Matching a wanted volume per atom within a set of crystals that contain oxygen

Here we have 11 crystals that contain oxygen. We want one whose volume per atom is 13.222 Å³, give or take 0.200 Å³. The runs use r2SCAN in the unnamed plane-wave code, one candidate at a time. The known values of the mean atomic mass are these:

| candidate | structure | mean atomic mass (u) |
|---|---|---|
| Sc2AlInO6 | R3 | 32.8 |
| NbBiO4 | P-4m2 | 61.0 |
| WMo2TeO12 | P4 | 43.5 |
| LiAlO2 | P6_3/mmc | 16.5 |
| BaLaCu2O6 | P4/mmm | 49.9 |
| BiVO4 | I4_1/a | 54.0 |
| BaPt4O8 | R-3m | 80.4 |
| MgZnGeSnO6 | R3 | 37.7 |
| Ba2GaFe3O8 | P3 | 45.7 |
| TaVO4 | Cmc2_1 | 49.3 |
| BaCaTi2O6 | P4mm | 36.9 |

The mean atomic mass helps us here. In earlier results for crystals that contain oxygen, crystals with a higher mean atomic mass mostly also had a larger volume per atom.

1. The search begins with Ba2GaFe3O8, which gives 16.341 Å³.
2. The value is above the target. Next comes LiAlO2, whose mean atomic mass is lower at 16.5 u. The result is 9.697 Å³.
3. The straight line through the last two results reaches the target at a mean atomic mass of about 32.0 u, and Sc2AlInO6 (32.8 u) is closest among those left. It gives 11.079 Å³.
4. The result is too low. A crystal with a higher mean atomic mass should help. We choose WMo2TeO12, at 43.5 u, and get 13.164 Å³.

With this crystal the search is complete.